Here it is shown how one of 13 crystals of three elements can be found with an elastic constant C44 within 6 GPa of 49 GPa. Each calculation is made with r2SCAN in the unnamed code and covers a single candidate.

The table below gives the volume per atom for each candidate, as obtained in earlier calculations.

```
candidate,structure,volume per atom (Å³)
Si4GeSn,P3m1,22.8
CsCrS2,R-3m,23.1
Nb2SiC,P4/mmm,14.1
Zn2SeS,P-4m2,21.1
Rb2SeBr6,Fm-3m,33.4
MnCo2Sb,Heusler,13.3
RbSnI3,cubic perovskite,47.8
HfTa2C3,I4/mmm,11.5
NbSiC2,P6_3mc,12.3
LiIn2Rh,Heusler,16.9
VW3N4,P-6m2,9.8
Sc3GaN4,P4/mmm,11.0
ZrGeO4,I4_1/a,10.5
```

From earlier results it is known that, for crystals of three elements, the elastic constant C44 is mostly lower when the volume per atom is larger. This rule, which is limited to crystals of three elements, is followed here. First, HfTa2C3 is calculated, and a value of 200 GPa is found. This result is too high, so a crystal with a larger volume per atom is chosen next: Rb2SeBr6, whose volume per atom is 33.4 Å³. It gives 10 GPa. This result is too low, so a crystal with a smaller volume per atom is chosen next: CsCrS2, whose volume per atom is 23.1 Å³. It gives 33 GPa. By a linear estimate through the last two points, a volume per atom of about 15.9 Å³ would be needed. Of the candidates not yet calculated, LiIn2Rh comes nearest, at 16.9 Å³, and its result is 71 GPa. If a straight line is drawn through the last two results, the target is expected at a volume per atom of about 20.5 Å³. The closest candidate left is Zn2SeS (21.1 Å³), for which 45 GPa is obtained. Since the result is close enough to the target, 49 GPa, this crystal is taken as the answer.